The question here is at which pressure the mean nearest-neighbour distance of ZrSnPb2O6 (Amm2) reaches 2.080 Å, within 0.001 Å. We answer it with r2SCAN calculations in GPAW 26.7.0. You can choose from 0, 3, 6 and 9 GPa. Other settings cannot be run.

At 0 GPa, the first calculation comes out at 2.093 Å.

The result so far is too high. Since pressure usually brings the atoms closer together, the next run moves to 6 GPa, which gives 2.081 Å.

This is within the tolerance of the target, so the search stops here.